## Matching a wanted band gap within crystals that contain gallium

Which of these 8 crystals that contain gallium comes to a band gap of 0.5 eV, within 0.1 eV? Each is calculated in turn with PBE using VASP 6.6.1. Earlier calculations give the mean nearest-neighbour distance of each candidate:

```
candidate          mean nearest-neighbour distance (Å)
LiGa2Ni (Heusler)                                2.566
GaPt (P4/mmm)                                    2.729
GdAl2GaO6 (R3)                                   1.957
AlGa2P3 (C222_1)                                 2.381
Al3GaIn4N8 (Cm)                                  1.986
Sc2Ga3InN6 (Amm2)                                2.113
AlGaBSb3 (C222_1)                                2.449
Al5GaSb6 (Cm)                                    2.696
```

For crystals that contain gallium, previous calculations show a trend: as the mean nearest-neighbour distance rises, the band gap mostly falls. A larger mean nearest-neighbour distance therefore suggests a smaller band gap.

Starting with LiGa2Ni, we obtain a band gap of 0.0 eV.

Since the value falls short of the target, AlGaBSb3 follows, with a smaller mean nearest-neighbour distance of 2.449 Å. It yields 0.5 eV.

This result lies within the tolerance, which identifies the crystal being searched for.